Searching crystals of space group R3m for a target minimum direct gap

We want to find, among 16 crystals of space group R3m, one with a minimum direct gap of 1.072 eV, give or take 0.100 eV. Candidates are calculated one after another with PBEsol in SIESTA.

Earlier calculations give the following volumes per atom for the candidates.

| candidate | volume per atom (Å³) |
|---|---|
| Zn4CdSeS4 | 21.27 |
| Zn4HgSeS4 | 21.38 |
| ZnHg2PbSe4 | 30.01 |
| MgS | 23.08 |
| SiPbC2 | 14.25 |
| GaCuPCl | 20.22 |
| KNO3 | 14.62 |
| ScInO3 | 12.88 |
| MgCdS2 | 23.76 |
| Ga4InN5 | 12.34 |
| AlGaO3 | 9.66 |
| TiCdAs2 | 25.12 |
| MgSc2O4 | 12.13 |
| Si6GeSn | 22.25 |
| LiHO | 7.51 |
| GaBP2 | 15.90 |

Previous results for crystals of space group R3m point to a trend: a larger volume per atom mostly comes with a smaller minimum direct gap. The search follows this trend. A first calculation, for ZnHg2PbSe4, yields a minimum direct gap of 0.308 eV. Since the value is too low, a crystal with a smaller volume per atom comes next. That is TiCdAs2, at 25.12 Å³, and it yields 0.774 eV. The last two results, taken on a straight line, reach the target at a volume per atom of approximately 21.99 Å³. The candidate closest to this value is Si6GeSn (22.25 Å³), for which the result is 0.202 eV. For Si6GeSn, the result moves away from the target, which the rule of thumb did not lead us to expect. Other factors besides the volume per atom must play a part, so the search goes on. Since the value is too low, a crystal with a smaller volume per atom comes next. That is GaBP2, at 15.90 Å³, and it yields 1.211 eV. Too high, then, so we look for a larger volume per atom and pick GaCuPCl (20.22 Å³). The result is 1.634 eV. Contrary to the rule of thumb, GaCuPCl takes us further from the target. The volume per atom evidently does not decide everything, and we carry on. Since the value is too high, a crystal with a larger volume per atom comes next. That is Zn4HgSeS4, at 21.38 Å³, and it yields 1.004 eV. That matches the target of 1.072 eV, and the search stops after six runs.